Looking through crystals that contain aluminium for the right estimated Vickers hardness

Among 13 crystals that contain aluminium, we looked for a crystal whose estimated Vickers hardness came to 7.7 GPa, to within 0.3 GPa, running r2SCAN in VASP 6.6.1 for one candidate at a time.

Here is the formation energy for each candidate, as known from earlier calculations.

| candidate | formation energy (eV/atom) |
|---|---|
| AlGaAsP (I2_12_12_1) | -0.5833 |
| AlGaIn2Sb4 (P-4m2) | -0.2285 |
| Al4SbAs3 (P-43m) | -0.5061 |
| AlInSbP (P3m1) | -0.3347 |
| AlIn4As5 (I-4m2) | -0.4290 |
| AlGa2InSb4 (Cm) | -0.2296 |
| GaAlSb2 (P3m1) | -0.2303 |
| GaAlN2 (Cm) | -1.1796 |
| AlIn2Sb3 (P3m1) | -0.2332 |
| AlGaIn2Sb4 (Pmm2) | -0.2282 |
| Al2SbAs (P-4m2) | -0.4052 |
| Al2PN (Pmc2_1) | -1.0072 |
| AlAs (Pa-3) | -0.4537 |

Earlier results for crystals that contain aluminium showed that those with a higher formation energy mostly had a lower estimated Vickers hardness. We used that to guide the choice. Our first calculation was for Al2PN and gave an estimated Vickers hardness of 11.2 GPa. To bring the value down, the next pick had a higher formation energy. It was AlGaAsP, whose formation energy was -0.5833 eV/atom, and the result was 7.7 GPa. That matched 7.7 GPa, which made this the crystal we had been after.